Using PET-OMat-S in UPET, we searched for the strain along [100] under uniaxial stress at which the mean nearest-neighbour distance of KLaTi2O6 (P4/mmm) equalled 2.110 Å within 0.001 Å. Runs could be carried out only at -3, -1.5, 0, +1.5 and +3 %, so the search was restricted to these settings.

The first run, at 0 %, gave 2.116 Å.
The result so far was too high. Since stretching a crystal usually moves its atoms apart, the next run used -1.5 %, which gave 2.110 Å.
With the result inside the tolerance around the target of 2.110 Å, the search finished after two runs.